# A target band gap among crystals that contain hafnium

Using r2SCAN in GPAW, candidates from 10 crystals that contain hafnium are calculated one after the other until one has a band gap within 0.2 eV of 2.2 eV.

From earlier runs, the formation energy of each candidate is as follows.

```
candidate	structure	formation energy (eV/atom)
HfMo2N3	C2/m	-0.8243
Sc2HfGeO7	Cm	-3.2104
Hf2Al2O7	C2/m	-3.2911
HfTa2MoC4	Pmm2	-0.6342
ZrHfNb2O8	Cm	-3.2165
Sr2HfTiO6	Pmm2	-3.5069
Hf4CN2	I-4m2	-1.4033
HfTiSn2S8	C2/m	-1.0378
HfNb5CN5	P3m1	-1.1974
Hf2N2O	P-1	-2.3617
```

Previous data on crystals that contain hafnium link a higher formation energy to a smaller band gap in most cases, and that steers which candidate comes next.

1. For HfTiSn2S8, the first candidate, the calculated band gap is 0.5 eV.
2. Too low. Next is Hf2N2O, which has a lower formation energy (-2.3617 eV/atom), giving 2.3 eV.

After two runs, Hf2N2O hits the target of 2.2 eV with 2.3 eV.